For K2ReI6 (Fm-3m), the share of I replaced by Cl is varied until the volume per atom comes to 33.90 Å³ within 0.90 Å³. Runs use SevenNet with SevenNet-0. Calculations can be run at 0, 33.3, 50, 83.3 and 100 % and at no other settings.

Starting at 0 %, the result is 41.44 Å³. The first run was made at an end of the range, and its value exceeds the target. This leaves settings on one side only, and 33.3 %, run next, gives 37.63 Å³.

From a straight line through the last two results, the target lies near 66 %. At 50 %, the closest available setting, the result is 35.93 Å³. Drawing a straight line through the last two runs puts the target at about 70 %. The run at 83.3 %, nearest to it, gives 31.67 Å³. The target 33.90 Å³ lies between the results for the neighbouring settings 50 % and 83.3 %, but neither is within the tolerance. The closest is 50 %, with 35.93 Å³. A straight line between the two results reaches the target at about 66 %.